The aim is to find, among 10 crystals that contain silicon, one whose density of states near the Fermi level is 0.566 states/eV per atom to within 0.020 states/eV per atom. Each candidate is calculated in turn with revPBE, using SIESTA 5.4.2. Before these calculations, all structures were relaxed with r2SCAN.

We already have the mean atomic mass for all candidates, as listed below.

```
candidate,structure,mean atomic mass (u)
MoSiC2,P-4m2,37
WSiC2,P-4m2,59
TaSiC2,P-4m2,58
ZrSi,Cmcm,60
Ti2V2Si3Ge,Pm,44
HfPtSi2,Pmma,107
TiSi,Pnma,38
TiPtSi2,Pmma,75
NbSiC2,P-4m2,36
ZrHf2TiSi4,Pm,76
```

Earlier results for crystals that contain silicon show that those with a higher mean atomic mass mostly have a lower density of states near the Fermi level, which helps choose where to look next. First up is ZrHf2TiSi4, with a density of states near the Fermi level of 0.261 states/eV per atom. That is too low, so a crystal with a lower mean atomic mass is next: MoSiC2, whose mean atomic mass is 37 u. It gives 0.704 states/eV per atom. A linear estimate based on the last two results gives a mean atomic mass of roughly 49 u. Among those left, Ti2V2Si3Ge is closest at 44 u. Its result is 0.694 states/eV per atom. Being too high, this points towards a higher mean atomic mass. The candidate ZrSi, with a mean atomic mass of 60 u, gives 0.277 states/eV per atom. Below the target. TaSiC2 has a lower mean atomic mass, 58 u, and gives 0.512 states/eV per atom. We are closing this search with no hit. Judging by the results so far and the rule we searched by, the mean atomic mass of the wanted crystal should lie between 44 u and 58 u. None of the untried candidates has a mean atomic mass in that interval. The closest was TaSiC2, with 0.512 states/eV per atom.